## Matching a wanted mean nearest-neighbour distance within crystals that contain molybdenum

Out of 11 crystals that contain molybdenum, which has a mean nearest-neighbour distance of 1.862 Å, within 0.030 Å? I computed candidates one after another with r2SCAN in GPAW.

For all candidates the mean atomic mass is known already:

```
candidate	mean atomic mass (u)
WMo3C4 (P6_3/mmc)	65
NbRe2Mo (C2/m)	140
ZrMoSiC (R3m)	57
WMoSbAsP2 (Pm)	90
NbMo3SiC3 (Immm)	56
MoB3 (R-3m)	32
WMoSi4 (P4/nmm)	65
MoC (zinc blende)	54
TaW2Mo (Pmmm)	161
HfNbRu2Mo4 (P4/mmm)	107
Ru3MoGe4 (R3)	86
```

For crystals that contain molybdenum, previous calculations show mean atomic mass and mean nearest-neighbour distance mostly rising together: a higher mean atomic mass, a larger mean nearest-neighbour distance. The choice follows from that.

First candidate HfNbRu2Mo4, result 2.736 Å. Too high. A lower mean atomic mass should help, so MoB3 (32 u) comes next and yields 1.871 Å. It matches 1.862 Å, which ends the search after two runs.